**Identification of a crystal with a given formation energy among crystals that contain aluminium**

Among 9 crystals that contain aluminium, one is sought whose formation energy equals -0.281 eV/atom to within 0.030 eV/atom. Candidates are calculated in turn with PBEsol, using VASP 6.6.1.

For each of the candidates, the mean nearest-neighbour distance is already known from previous calculations and is shown below.

```
candidate,structure,mean nearest-neighbour distance (Å)
Ti4AlCoN2,P-6m2,2.21
Y2Al2In3N7,R3m,2.26
LiAl2AgPd4,R-3m,2.56
AlGaB2N4,Amm2,1.69
La2ScAlN4,R3m,2.34
Al2RhRu,Heusler,2.57
Al2CoNi,P4/mmm,2.46
Ti2TaNbAl8Ni4,Fmm2,2.54
AlIn3Hg2Te8,C2,2.75
```

Within crystals that contain aluminium, earlier calculations show that a higher formation energy mostly accompanies a larger mean nearest-neighbour distance. Candidates are chosen with this in mind. The search begins with Al2CoNi. Its formation energy is calculated to be -0.644 eV/atom. Being too low, this result points to a crystal with a larger mean nearest-neighbour distance. The choice falls on Al2RhRu (2.57 Å), which yields -0.909 eV/atom. The result for Al2RhRu moved away from the target, contrary to the rule of thumb. The mean nearest-neighbour distance is therefore not the only factor, and the search continues. Since the value is too low, AlIn3Hg2Te8 is calculated next, its mean nearest-neighbour distance (2.75 Å) being larger. The result is -0.272 eV/atom. This crystal therefore meets the requirement, and the search ends.